### Finding the thickness of a film with (010) faces that gives Ta2WCN2 (Amm2) a chosen density of states near the Fermi level

Using the unnamed code with PBEsol, we search for the thickness of a film with (010) faces at which Ta2WCN2 (Amm2) reaches a density of states near the Fermi level of 0.91 states/eV per atom, within 0.03 states/eV per atom. Calculations are available only at the following settings: 4.4, 8.8, 13.2 and 17.5 Å.

Our starting point is 17.5 Å, which gives 0.26 states/eV per atom. Since the first run already sat at one end of the range of settings and its value was too low, the remaining candidates all lie on one side of it. Of these, 13.2 Å comes next, and it gives 0.33 states/eV per atom.

The change was in the right direction but not large enough. So we move further, to 8.8 Å, which gives 0.47 states/eV per atom. We are closer now, though not yet there, so we go on in the same direction to 4.4 Å. This gives 0.89 states/eV per atom. That is close enough to 0.91 states/eV per atom, and the search stops after four runs.